Using PBE in GPAW 26.7.0, I searched 10 crystals that contain gallium for a band gap of 1.3 eV, within 0.1 eV, one calculation at a time. I used crystal structures that had already been relaxed with PBEsol.

The mean atomic mass is already known for all candidates, as listed here:

| candidate | structure | mean atomic mass (u) |
|---|---|---|
| AlGa2SbP2 | P3m1 | 58 |
| GaInSbP | Cm | 84 |
| AlGa2Sb2As | I-4m2 | 81 |
| GaAgSe2 | I-42d | 84 |
| Sc2GaN3 | P6_3/mmc | 34 |
| AlGa4InP6 | R3 | 51 |
| Al3Ga3InSb7 | Cm | 90 |
| GaIn2S3 | P-3m1 | 66 |
| Sc3AlGaBN6 | Cm | 27 |
| GaInSbAs | Pm | 95 |

Among crystals that contain gallium, earlier results suggest that a higher mean atomic mass mostly goes with a smaller band gap. That gave me a way to choose. The first candidate is Sc2GaN3, and its band gap comes out as 1.5 eV. The result is above the target, so I picked AlGa4InP6, whose mean atomic mass is higher at 51 u. It gives 1.4 eV. That value is what I was looking for, so the search ends with this crystal.